Which of 9 crystals of space group C2 has a volume per atom of 12.8 Å³, within 0.5 Å³? Candidates are calculated one by one with r2SCAN in GPAW 26.7.0.

Mean atomic mass is already known for all candidates:

```
candidate    mean atomic mass (u)
Ge2SnS6                     50.70
Si2GeO6                     24.98
Li2Ga2TeSe3                 64.73
K2Hg3Ge2S8                  72.11
ZrTiSi3Ge                   49.33
Ti4AlSi4Ge3                 45.72
HfSi2O6                     36.74
V2Si3Ge                     43.13
Si2GeSnO8                   31.29
```

Guide for the selection: in earlier results for crystals of space group C2, mean atomic masses and volumes per atom mostly rise together.

The first crystal calculated is K2Hg3Ge2S8, with a volume per atom of 26.4 Å³. The result is above target, so Si2GeSnO8, with a lower mean atomic mass of 31.29 u, is next. It gives 15.0 Å³. Result too high. Next candidate Si2GeO6, mean atomic mass 24.98 u, lower than before. Result 12.9 Å³. Target met. This crystal ends the search after three runs.